**The change in volume per atom of ScVGaAs (Pmn2_1) as a function of pressure, and where it hits the target**

This search concerns ScVGaAs (Pmn2_1): which pressure gives a change in volume per atom of -5.5 %, within 0.3 %? Each run is a PBEsol calculation in VASP 6.6.1. The settings available for the runs are 4, 8, 12 and 16 GPa, and no others.

First setting: 4 GPa. Result: -3.0 %. The value from the first run, made at the extreme setting, is too high. With only one direction left, we take 8 GPa next. The result is -5.6 %. That result is close enough to the target of -5.5 %, and we stop after two runs. The runs, interpolated, would give exactly -5.5 % at about 7.85 GPa.